The question is which of 13 crystals that contain aluminium has a mean nearest-neighbour distance of 1.835 Å, to within 0.030 Å. The mean nearest-neighbour distance is calculated for one candidate at a time with r2SCAN in VASP 6.6.1. For guidance, the known mean atomic mass of each candidate:

```
candidate          mean atomic mass (u)
Ti2AlB6 (R-3m)                       21
Al2Ru (P4/mmm)                       52
Al3B2As3P2 (R3m)                     39
TiAl6Mo (Cmmm)                       38
AlNO4 (I-4)                          17
Al2InBi3 (P3m1)                     133
AlGaInSb3 (P1)                       96
Al4CoCu (C2/m)                       38
Al3GaIn6P10 (C2)                     57
AlGa3Bi3P (Pmm2)                    112
Al2CdSe4 (spinel)                    69
Al2GaInSb4 (P1)                      91
KAlSiO4 (P31c)                       23
```

As a guide: in earlier results for crystals that contain aluminium, a higher mean atomic mass usually came with a larger mean nearest-neighbour distance.

First up is TiAl6Mo, which gives 2.679 Å. Too high. Moving to a lower mean atomic mass, we try AlNO4 (17 u), which gives 1.439 Å. Linear estimate from the last two results: a mean atomic mass of about 24 u. The closest remaining candidate is KAlSiO4, at 23 u, which gives 1.826 Å. That is the one. Three runs in all.